Using PBEsol in Quantum ESPRESSO, we search for the biaxial strain in the (11-20) plane that gives NiRuGe4 (R-3m) a volume per atom of 16.002 Å³, within 0.010 Å³. Calculations were possible only at 0, +1, +2 and +3 %.

Starting with 0 %, we get 15.905 Å³.
The value so far is too low. Since stretching a crystal usually gives it more volume, the next setting should lie on the side that corrects this, so we try +2 %, which gives 16.083 Å³.
Drawing a straight line through the last two results, we expect the target at about +1.1 %. The nearest setting we can use is +1 %. It gives 15.996 Å³.
Since the result now agrees with the target within the tolerance, no further runs are needed.

Below is the full list of runs from this part of the work, in chronological order.

```
strain (%)  volume per atom (Å³)
0                         15.905
2                         16.083
1                         15.996
```